## The density of SiGe (P-6m2) as a function of biaxial strain in the (10-10) plane

For SiGe (P-6m2), the task is to locate the biaxial strain in the (10-10) plane that gives a density of 3.877 g/cm³, with a tolerance of 0.005 g/cm³. The runs are done with PBE in GPAW. Runs exist for -1.5, -1, -0.5 and 0 % and for no other settings, so the question has to be answered on this grid.

At 0 %, the starting point, the result is 3.787 g/cm³. As stretching a crystal usually lowers its density, and the present value is too low, the search moves towards −1 %. With this setting we obtain 3.848 g/cm³. A linear estimate based on the last two runs places the target at roughly −1.48 %. At −1.5 %, the closest setting we can use, the result is 3.878 g/cm³. This is within the tolerance of the target, so the search ends here.